The question is at which biaxial strain in the (100) plane the density of CoNi7SiGe7 (Cm) reaches 7.75 g/cm³, within 0.01 g/cm³. I answered it with PET-OMat-S calculations in UPET. The set of possible settings is fixed: 0, +0.75, +1.5 and +2.25 %.

At 0 %, the first calculation gives 7.80 g/cm³.

So far the value is too high. The next setting follows from the fact that stretching a crystal usually lowers its density, which points to +0.75 %. Its result is 7.75 g/cm³. That result is within the tolerance of the target, which ends the search.